This entry seeks, among 10 crystals that contain phosphorus, one with a minimum optical phonon frequency of 58.30 cm⁻¹, within 4.00 cm⁻¹. The minimum optical phonon frequency is calculated for one candidate at a time with PET-OMat-S in UPET 0.3.1.

Earlier calculations give the bulk modulus of each candidate, as listed below.

| candidate | structure | bulk modulus (GPa) |
|---|---|---|
| AlIn7P8 | P-42m | 61.27 |
| Al5AsP4 | I-4 | 79.69 |
| AlSb2P3 | I-4m2 | 52.52 |
| Al4In4P3N5 | Pm | 105.06 |
| AlInAsP | Pmm2 | 63.32 |
| Ru2P | antifluorite | 232.38 |
| Al8As7P | Pmm2 | 69.13 |
| Cr2Cu2AsP | P4mm | 110.95 |
| Al2In3Sb3P2 | Imm2 | 49.09 |
| Zn3Cd3P4 | P-43m | 55.68 |

Among crystals that contain phosphorus, a higher bulk modulus has mostly gone with a higher minimum optical phonon frequency in earlier results, and the search uses this to choose. For Al2In3Sb3P2, the first candidate, the calculation gives 35.82 cm⁻¹. Since the result falls short of the target, Al8As7P follows, its bulk modulus being higher at 69.13 GPa. The result is 70.21 cm⁻¹. On a straight line through the previous two results, the target falls at a bulk modulus of about 62.19 GPa. Next is AlIn7P8 (61.27 GPa), giving 59.92 cm⁻¹. That value meets the target of 58.30 cm⁻¹, so this crystal is the one looked for.